I searched 16 crystals of space group P4/mmm for a formation energy of -2.3935 eV/atom, allowing 0.0900 eV/atom. The calculations were made with PBE in CP2K, one candidate after another. Below is the mean atomic mass of every candidate, which did not need to be calculated:

| candidate | mean atomic mass (u) |
|---|---|
| Rb2TaNbO6 | 54.1 |
| TaCrC2 | 64.2 |
| TiPbTeO2 | 82.9 |
| K2ScTa2O8 | 47.2 |
| Cs5ICl4 | 93.3 |
| Ti4Au3Ir | 121.8 |
| Re6SiGeC2 | 124.2 |
| SrTi2SnO6 | 39.8 |
| Ba3ZrPb2O9 | 70.8 |
| Ba2MnHgO4 | 74.3 |
| Rb2LiBiCl6 | 60.0 |
| NbAlCo2 | 59.4 |
| Pt8SiGe3 | 150.6 |
| Ti2InS4I | 58.2 |
| LiSbS2 | 48.2 |
| Sr2NbSbO6 | 48.6 |

Among crystals of space group P4/mmm, a higher mean atomic mass has mostly gone together with a higher formation energy in earlier results, and this guided the search. I began with Ba3ZrPb2O9, whose formation energy came out as -2.1861 eV/atom. Since this exceeds the target, I turned to a crystal with a lower mean atomic mass, namely TaCrC2 (64.2 u), and obtained -0.2787 eV/atom. The result for TaCrC2 moved away from the target, against the rule of thumb, so the mean atomic mass is evidently not all that counts. I continued the search nonetheless. To bring the value down, the next crystal needed a lower mean atomic mass. I took SrTi2SnO6, with 39.8 u, and the result was -2.6552 eV/atom. On a straight line through the two latest results, the target corresponds to a mean atomic mass of about 42.5 u. Among the remaining crystals, K2ScTa2O8 is closest at 47.2 u. It gave -2.3842 eV/atom. That result identifies the crystal I was looking for, and no further candidates were examined.